Screening of magnesium vacancies for a prescribed defect formation energy

From 11 magnesium vacancies, a crystal with a defect formation energy of 7.678 eV, within 0.300 eV, is to be found. Candidates are calculated singly with PET-OMat-S in UPET.

Values of outward shift of the neighbours already calculated for the candidates are collected in the following table.

```
candidate      crystal structure                                      defect  mean outward shift of neighbours (Å)
Mg3BN3                    P4/mmm  Mg vacancy (4-fold site), cell of 55 atoms                                  0.10
MgCdSn2O6                     R3                Mg vacancy, cell of 39 atoms                                  0.13
Mg4SiSnO8                   P2/m  Mg vacancy (5-fold site), cell of 27 atoms                                  0.16
Mg2ZnCd4HgTe8               Imm2  Mg vacancy (site 1 of 2), cell of 31 atoms                                 -0.18
MgCu4Sn                    F-43m                Mg vacancy, cell of 23 atoms                                 -0.02
MgZnO2                        Cm  Mg vacancy (site 1 of 2), cell of 35 atoms                                  0.26
MgSc                        R-3m                Mg vacancy, cell of 31 atoms                                 -0.02
LiMg14Zr                    Amm2  Mg vacancy (site 2 of 7), cell of 31 atoms                                 -0.01
CaMg14Mn                    Amm2  Mg vacancy (site 6 of 7), cell of 31 atoms                                 -0.02
Li2Mg3As2S                P4/mmm  Mg vacancy (6-fold site), cell of 31 atoms                                  0.18
MgCuBi              half-Heusler                Mg vacancy, cell of 23 atoms                                  0.03
```

Among magnesium vacancies, a larger outward shift of the neighbours has mostly been found together with a higher defect formation energy in earlier calculations, and the search is guided accordingly.

1. The Mg vacancy in MgSc is calculated first, giving 1.391 eV.
2. The result is too low. The Mg vacancy in MgZnO2, whose outward shift of the neighbours is larger at 0.26 Å, follows and gives 7.852 eV.

The search among the crystals ends here, since this one fulfils the condition.